We look for the biaxial strain in the (001) plane that brings the in-plane stress of ScTi3N4 (Pm-3m) to -13.6 GPa, allowing a deviation of 1.0 GPa. The runs are PBE calculations carried out in Quantum ESPRESSO. Here the available settings are -2, -1, +1 and +2 %, and results exist for no others.

Starting at +2 %, the result is 10.7 GPa. As the value we have is too high, we use the fact that more stretching needs more tensile stress to decide where to go next. This points to +1 %, for which the calculation gives 5.7 GPa. Taking the last two runs as points on a straight line puts the target at roughly -2.9 %. Running at -2 %, as near to that as the settings allow, gives -13.6 GPa. This meets the target of -13.6 GPa within the tolerance, which ends the search.